Finding the strain along [1-100] under uniaxial stress that gives CdSe (wurtzite) a target mean nearest-neighbour distance

Here we search for the strain along [1-100] under uniaxial stress that brings the mean nearest-neighbour distance of CdSe (wurtzite) to 2.6380 Å within 0.0007 Å, using OFR2 in VASP. We can only run the calculation at the following settings: -2.4, -1.2, 0, +1.2 and +2.4 %.

We start at 0 % and obtain 2.6366 Å. So far the result is too low. We know that stretching a crystal usually moves its atoms apart, and this tells us which side to move to. The next setting is +2.4 %, and it gives 2.6405 Å. A linear estimate from the last two runs puts the target near +0.9 %. We run at +1.2 %, the closest available setting, and get 2.6384 Å. That is within the tolerance, and the search ends here.

Here are the runs from this section once more, in the order in which they were done.

| strain (%) | mean nearest-neighbour distance (Å) |
|---|---|
| 0 | 2.6366 |
| 2.4 | 2.6405 |
| 1.2 | 2.6384 |